A maximum atomic spin moment of 3.561 μB, within 0.100 μB, is sought among 10 films with (10-10) faces, calculating the candidates one by one with PBE in GPAW. The density of states near the Fermi level of each candidate, known from earlier calculations, is listed below.

| candidate | crystal structure | film | DOS within 0.2 eV of the Fermi level (states/eV per atom) |
|---|---|---|---|
| MnNiTe2(10-10) | P-3m1 | 14.1 Å | 0.55 |
| Nb3Mn3Sn2As4(10-10) | – | 9 Å, Sn at the surface | 0.84 |
| Ti2Nb4C3(10-10) | – | 8 Å, Ti at the surface | 0.88 |
| TiCrS2(10-10) | P-3m1 | 8.8 Å | 0.60 |
| NbMnAs2(10-10) | P-3m1 | 9.3 Å | 0.75 |
| MnCdTe2(10-10) | P-3m1 | 14.7 Å | 0.32 |
| Mn3Zn3Te4Se2(10-10) | – | 11 Å, Se at the surface | 0.28 |
| FeSe(10-10) | NiAs type | 9.9 Å | 1.09 |
| Ti3SeS2(10-10) | – | 8 Å, Se at the surface | 0.91 |
| Co(10-10) | hcp | 13.0 Å | 0.92 |

Earlier results for films with (10-10) faces show that those with a higher density of states near the Fermi level mostly have a smaller maximum atomic spin moment. The choice of candidate follows this rule. Starting with MnCdTe2(10-10), the result is 4.114 μB. Too high. Moving to a higher density of states near the Fermi level, the next candidate is MnNiTe2(10-10) (0.55 states/eV per atom), which gives 3.719 μB. A straight line through the last two results puts the target at a density of states near the Fermi level of about 0.64 states/eV per atom. Of the crystals left, TiCrS2(10-10) comes nearest, at 0.60 states/eV per atom, and gives 3.105 μB. The search ends here. Its guiding rule and the values found so far require a density of states near the Fermi level between 0.55 states/eV per atom and 0.60 states/eV per atom, a range that none of the untried candidates occupies. The closest value, 3.719 μB, was found for MnNiTe2(10-10).